## Which of the crystals of four elements has the required volume per atom

The problem is to find which of 12 crystals of four elements has a volume per atom of 14.93 Å³, within 0.70 Å³. The volume per atom is calculated with PBEsol in VASP, for one candidate at a time. For all candidates, the mean atomic mass is known in advance. The values are as follows.

```
candidate    structure  mean atomic mass (u)
CrW2Mo5N8           Pm                  63.2
Y2VInO7             Cm                  41.4
ZrHf3Si4S4        I4mm                  72.3
Sc2Ge2Te4Se         Cm                  91.6
CsKZnSe2         P-4m2                  79.1
LaYMgO4           Aem2                  45.2
Li2Sb2Te3O3         R3                  68.8
WSiSn2O8           R3m                  48.1
AlIn4SbAs4         I-4                  90.8
Ni3PdSiGe         P3m1                  63.9
AlHgSbSe           R3m                 107.1
NbV2SnO8          Immm                  36.8
```

Since earlier results for crystals of four elements show that a higher mean atomic mass mostly accompanies a larger volume per atom, we let the mean atomic mass guide the choice. The first candidate is WSiSn2O8. Its volume per atom comes out as 26.63 Å³. This is too high, so a crystal with a lower mean atomic mass is taken next: NbV2SnO8, with a mean atomic mass of 36.8 u. It gives 10.92 Å³. Joining the last two results by a straight line, we expect the target at a mean atomic mass of roughly 39.7 u. Among the candidates left, Y2VInO7 (41.4 u) is nearest, and its result is 15.34 Å³. The value is within the tolerance of the target, and this crystal is the one sought.